Which of 8 crystals of space group Imma that contain oxygen has a band gap of 2.542 eV within 0.100 eV? To answer this, candidates were calculated one after another using LDA as implemented in the unnamed plane-wave code. The table below gives the formation energy of each candidate, taken from earlier calculations.

| candidate | formation energy (eV/atom) |
|---|---|
| RbVFeO6 | -1.83 |
| RbVMnO6 | -1.99 |
| BaPbO3 | -2.03 |
| LaYI2O2 | -3.14 |
| BaTi2SnO7 | -2.87 |
| RbVCrO6 | -2.18 |
| BaZrTi2O7 | -3.39 |
| BaHfTi2O7 | -3.39 |

Among crystals of space group Imma that contain oxygen, a higher formation energy has in earlier results mostly gone with a smaller band gap. The selection of candidates was guided accordingly.

We began with RbVMnO6, obtaining a band gap of 0.000 eV. As the result falls short of the target, we turned to BaZrTi2O7, whose formation energy is lower (-3.39 eV/atom). The calculated value is 2.455 eV. Its value matches the target of 2.542 eV within the tolerance, so this is the crystal being looked for.